## Finding the biaxial strain in the (100) plane that gives Si3Ge (P-4m2) a chosen minimum direct gap

For Si3Ge (P-4m2), the minimum direct gap depends on biaxial strain in the (100) plane. Which value gives 0.482 eV, within 0.010 eV? PBE calculations in GPAW 26.7.0 decide. Only a limited set of settings is available. It consists of 0, +1.2, +2.4 and +3.6 %.

We start at 0 %. The result is 0.681 eV. At the end of the range, the first run gave a value that is too high. That leaves settings on one side only. Next is +1.2 %, which gives 0.600 eV.

The linear estimate from the last two runs is +2.9 %. Nearest to that is +2.4 %, which gives 0.489 eV. It meets the tolerance. In total the search took three runs.